# Searching germanium-doped crystals for a target substitution energy

Which of 11 germanium-doped crystals has a substitution energy of 0.76 eV, within 0.09 eV? The substitution energy is calculated with r2SCAN in the unnamed code, one candidate at a time. Earlier calculations provide the distance to the site's neighbours for every candidate, as listed in the table.

| candidate | crystal structure | defect | mean distance to neighbours (Å) |
|---|---|---|---|
| TiCoNiSi6 | P3m1 | Ge-doped, cell of 36 atoms | 2.60 |
| MoBi6O12 | R-3 | Ge-doped, cell of 57 atoms | 2.44 |
| GaTe | rock salt | Ge-doped, cell of 54 atoms | 2.95 |
| LaPt3Si | P4mm | Ge-doped, cell of 30 atoms | 2.45 |
| AlIn5As6 | Cm | Ge-doped, cell of 24 atoms | 2.58 |
| Mg2Pd3Si | R-3m | Ge-doped, cell of 24 atoms | 2.51 |
| LaAsO4 | I4_1/a | Ge-doped, cell of 24 atoms | 1.76 |
| TiTaAl2 | P2/m | Ge-doped, cell of 36 atoms | 2.87 |
| TiNb2MoSi8 | C222 | Ge-doped, cell of 24 atoms | 2.85 |
| InGaZnO4 | R3m | Ge-doped, cell of 28 atoms | 1.87 |
| Ti8C5 | R-3m | Ge-doped, cell of 26 atoms | 2.34 |

Since earlier results for germanium-doped crystals show that those with a larger distance to the site's neighbours mostly have a lower substitution energy, the distance to the site's neighbours of each candidate offered a guide to where its substitution energy would lie.

1. For the first candidate, Ge-doped GaTe, the calculated substitution energy is 0.53 eV.
2. The result is too low. Turning to a smaller distance to the site's neighbours, the next candidate is Ge-doped TiNb2MoSi8 (2.85 Å), which gives 0.47 eV.
3. The result for Ge-doped TiNb2MoSi8 moved away from the target, against the rule of thumb, so the distance to the site's neighbours is not all that counts. The search continues. With the value too low, a candidate with a smaller distance to the site's neighbours follows. Ge-doped TiCoNiSi6, whose distance to the site's neighbours is 2.60 Å, gives 0.66 eV.
4. According to a straight line through the last two results, a distance to the site's neighbours of about 2.47 Å should meet the target. The closest of the remaining crystals is Ge-doped LaPt3Si, with 2.45 Å, which gives 0.80 eV.

This is the crystal sought, since its result meets the target of 0.76 eV.